# Candidate crystals of space group I-4 for a prescribed band gap

We seek a crystal with a band gap of 6.86 eV, within 0.10 eV, among 8 crystals of space group I-4. Each candidate is calculated in turn with PBE, using VASP. Earlier calculations give the mean nearest-neighbour distance of each candidate. The values are listed below.

```
candidate   mean nearest-neighbour distance (Å)
ZnIn2Te4                                   2.74
Al4As3PO16                                 1.68
Ga5Sb4As                                   2.60
HfSi5N8                                    1.77
BaLi2SnSe4                                 2.64
SiCO4                                      1.44
CaHfTiPbO6                                 2.11
Zr2HfGeO8                                  1.95
```

For crystals of space group I-4, the band gap has mostly decreased as the mean nearest-neighbour distance increased in earlier results. The choice of the next candidate follows this pattern. For the first candidate, ZnIn2Te4, the band gap is 0.83 eV. Too low a value calls for a smaller mean nearest-neighbour distance. The candidate SiCO4, with 1.44 Å, is calculated next and gives 6.88 eV. This is the crystal that was looked for. No further candidate needs to be examined.